For ScGaN2 (R-3m), find the pressure that gives a maximum zone-centre phonon frequency without LO shift of 643.0 cm⁻¹, to within 3.0 cm⁻¹. You compute each setting with PBEsol in VASP. You can run the calculation only at 0, 4, 8 and 16 GPa.

Run one uses 0 GPa and returns 637.7 cm⁻¹.
The first value is too low, and the setting behind it already lies at the edge of the range. The remaining candidates all lie on one side, and 4 GPa comes next. It yields 652.4 cm⁻¹.
The target of 643.0 cm⁻¹ lies between the results for 0 GPa and 4 GPa, which are neighbours among the available settings. Neither result falls within the tolerance, so the search ends without a match. The closest is 0 GPa with 637.7 cm⁻¹, and linear interpolation puts the target at about 1.4 GPa.